At which biaxial strain in the (0001) plane does KZn2BCl2O3 (R32) reach a mean nearest-neighbour distance of 1.930 Å, within 0.001 Å? We settle this with PET-OMat-S calculations done in UPET 0.3.1. The setup allows runs at -1.6, -0.8, 0, +0.8 and +1.6 % only, and nothing in between.

A first run at 0 % yields 1.920 Å. Our current value was too low. Physics helps here: stretching a crystal usually moves its atoms apart. That fixes the side of the next setting, +1.6 %, and the run there gave 1.930 Å. That result falls inside the tolerance, and the search ends after two runs.